We seek the thickness of a film with (100) faces at which TaW2Si6 (C2/m) has a density of states near the Fermi level of 0.50 states/eV per atom (tolerance 0.02 states/eV per atom). The density of states near the Fermi level is calculated with PBEsol, using the unnamed plane-wave code. Calculations can only be run at the following settings: 4, 7.9, 11.9 and 15.8 Å.

Starting at 7.9 Å, the calculation gives 0.56 states/eV per atom. Too high, but the direction cannot be judged from one point. A second run at 11.9 Å gives 0.50 states/eV per atom. This is within the tolerance of the target, so the search ends here.